For HfTiN2Cl2 (P2_1/m), the question was at which share of Cl replaced by Br its mean nearest-neighbour distance would equal 2.2349 Å, to within 0.0020 Å. Runs with PBE+D3(BJ) in GPAW 26.7.0 were made to answer it. Runs could be performed only at 0, 25, 50, 75 and 100 %.

The first value obtained, at 100 %, was 2.2394 Å. At the outermost setting the value was too high. This left the settings on one side only, and of these 75 % was taken next. It gave 2.2279 Å. For 75 % and 100 %, two neighbouring settings, the results enclosed the target of 2.2349 Å without either coming within the tolerance. I therefore recorded 100 % as the closest, with 2.2394 Å. Along a straight line between the two results, the target was reached at about 90 %.